## A survey of crystals of space group P3m1 in search of a wanted band gap

The question here is which of 10 crystals of space group P3m1 has a band gap of 0.7 eV, within 0.1 eV. The band gap is calculated with WC in GPAW 26.7.0, one candidate at a time. Below we list the mean atomic mass of all candidates, which is already known.

```
candidate   mean atomic mass (u)
MgCdS2                        50
HfTaC                        124
HfTi4NbC6                     45
HfNbW4C6                      90
AlGaSbAs                      73
Zn3CdSe2S2                    66
LaScO3                        46
TiTaC                         80
ZrTaC                         95
Al3As2P                       44
```

For crystals of space group P3m1, a higher mean atomic mass mostly goes with a smaller band gap, as earlier results show. We use this to choose among the candidates. The search opens with LaScO3, whose band gap is 3.5 eV. The value lies above the target, so the next candidate should have a higher mean atomic mass. We choose HfTaC (124 u) and obtain 0.0 eV. Being below the target, this points to a lower mean atomic mass, so we try ZrTaC at 95 u. It yields 0.0 eV. This is too low, so we turn to a crystal with a lower mean atomic mass: AlGaSbAs, with 73 u. It gives 0.3 eV. The result is too low. Following the rule of thumb, we pick Zn3CdSe2S2, which has a lower mean atomic mass of 66 u, and obtain 0.7 eV. The result agrees with 0.7 eV within the tolerance, so this is the crystal that was sought.